**Strain along [111] under uniaxial stress as a control parameter for the maximum zone-centre phonon frequency without LO shift of Si (diamond)**

Calculations with PBEsol in ABINIT 10.8.3 are used to locate the strain along [111] under uniaxial stress at which Si (diamond) has a maximum zone-centre phonon frequency without LO shift of 505.60 cm⁻¹, within 0.50 cm⁻¹. Calculations are available only at -1, 0, +1 and +2 %.

Beginning at 0 %, the calculation returns 509.35 cm⁻¹. This is too high, and a single run does not show which direction lowers it, so a second run is made at +2 %. It gives 505.52 cm⁻¹. With this result inside the tolerance, the search is complete.